Locating the biaxial strain in the (0001) plane at which AlN (wurtzite) attains a required maximum zone-centre phonon frequency without LO shift

We sought the biaxial strain in the (0001) plane at which the maximum zone-centre phonon frequency without LO shift of AlN (wurtzite) reaches 835 cm⁻¹, within 2 cm⁻¹, using MEAM calculations in LAMMPS. Runs are available at -2.4, -1.6, -0.8 and 0 % and at no other settings.

A calculation at -2.4 % gives a value of 849 cm⁻¹. Since the first run was made at an extreme setting and the value obtained was too high, the remaining settings all lie on one side. Of these, -1.6 % is the next, and it gives 835 cm⁻¹. This meets the target within the tolerance, and the search is therefore complete.